The aim is to identify, among 11 crystals that contain zinc, one with a density of 3.535 g/cm³ within 0.200 g/cm³, and to this end the candidates are calculated one at a time with PET-OMAD-S in UPET. The search can draw on the mean atomic mass, known for every candidate and set out in the table below.

```
candidate      structure  mean atomic mass (u)
TiZnPd2           P4/mmm                    82
ZnSnAs2            I-42d                    83
ZnCd3Te3Se           R3m                   108
La2ZnAgSb4         P-4m2                   117
Y2Zn2AuPt           P4mm                   117
Mg2ZnCd3Te6         C222                   101
Na2Zn3Te4          P-43m                    84
LiZn2Al2          P4/nmm                    38
ZnGa2S4              I-4                    48
Zn4Cd6TeSe3S6         P1                    75
Li2ZnIr            F-43m                    68
```

The choice of candidates is guided by earlier results for crystals that contain zinc, in which the density is mostly higher where the mean atomic mass is higher.

1. For the first candidate, Mg2ZnCd3Te6, the result is 5.128 g/cm³.
2. The result lies above the target, so the next candidate should have a lower mean atomic mass. This is ZnSnAs2, whose mean atomic mass is 83 u, and it yields 5.531 g/cm³.
3. The result for ZnSnAs2 moved away from the target, contrary to the rule of thumb, which shows that the mean atomic mass is not all that counts. The search nevertheless continues. With the value too high, the next choice is ZnGa2S4, which has a lower mean atomic mass of 48 u and gives 3.872 g/cm³.
4. The last two results, joined by a straight line, point to a mean atomic mass of about 41 u. The search therefore continues with LiZn2Al2, whose mean atomic mass of 38 u is the closest among those left, and obtains 3.671 g/cm³.

The search therefore ends with this crystal, which matches the target of 3.535 g/cm³ after four runs.